We sought the crystal among 9 single layers whose electron affinity is 4.8 eV, within 0.1 eV. The electron affinity was calculated for one candidate at a time with PBEsol+D3 in SIESTA 5.4.2.

The table below lists the band gap of each candidate, taken from earlier calculations.

| candidate | band gap (eV) |
|---|---|
| CdCl2 | 4.212 |
| MgPb3I8 | 2.747 |
| CuBr | 1.962 |
| ZnBi2Se4 | 0.898 |
| SiP | 1.811 |
| GeP | 1.662 |
| CuI | 2.491 |
| CuCl | 1.632 |
| MgCdCl4 | 4.413 |

Among single layers, a larger band gap mostly goes with a smaller electron affinity, according to earlier results. We use this to guide the search.

1. The first candidate was MgPb3I8, with an electron affinity of 3.4 eV.
2. To raise the result, the next candidate needed a smaller band gap. ZnBi2Se4, with 0.898 eV, gave 4.7 eV.

It is therefore the crystal that was looked for. The search required two runs.